**Which of the antimony-doped crystals that contain germanium reaches the wanted maximum gap near the Fermi level**

Among 13 antimony-doped crystals that contain germanium, which has a maximum gap near the Fermi level of 0.49 eV, within 0.07 eV? To find out, we calculated the maximum gap near the Fermi level of one candidate at a time with PBE in the unnamed code.

The table below gives the distance to the site's neighbours for each candidate, as obtained in earlier calculations.

\begin{tabular}{lrrr}
\hline
candidate & crystal structure & defect & mean distance to neighbours (Å) \\
\hline
SiGe & P1 & Sb-doped, cell of 48 atoms & 2.6091 \\
Si3Ge3N8 & Pm & Sb-doped, cell of 28 atoms & 2.0317 \\
Si7Ge8Sn & Cm & Sb-doped, cell of 32 atoms & 2.6838 \\
Si5Ge3 & P-43m & Sb-doped, cell of 64 atoms & 2.5928 \\
ZrSi2Ge2SnN8 & Pm & Sb-doped, cell of 42 atoms & 2.0962 \\
Si3Ge2 & C2/m & Sb-doped, cell of 40 atoms & 2.6359 \\
Si4GeC5 & R3m & Sb-doped, cell of 40 atoms & 2.0861 \\
ZnCdGeSnO6 & R3 & Sb-doped, cell of 40 atoms & 2.0528 \\
Hf2SiGeO8 & I-4 & Sb-doped, cell of 60 atoms & 1.9979 \\
Zn2GeSnO6 & R3 & Sb-doped, cell of 40 atoms & 2.0334 \\
SiGeSnN4 & P2\_1/m & Sb-doped, cell of 28 atoms & 2.0668 \\
SiGe2Sn3N8 & Pm & Sb-doped, cell of 42 atoms & 2.0522 \\
Ge4Te3S & Cm & Sb-doped, cell of 32 atoms & 2.7924 \\
\hline
\end{tabular}

In earlier results for antimony-doped crystals that contain germanium, the distance to the site's neighbours and the maximum gap near the Fermi level mostly move in opposite directions, so that a larger distance to the site's neighbours goes with a smaller maximum gap near the Fermi level. We use this to pick candidates. We started with Sb-doped Si4GeC5, which gives 1.58 eV. This is above the target, so we turned to Sb-doped SiGe, whose distance to the site's neighbours of 2.6091 Å is larger. Its result is 0.46 eV. With this result, the crystal is identified after two runs.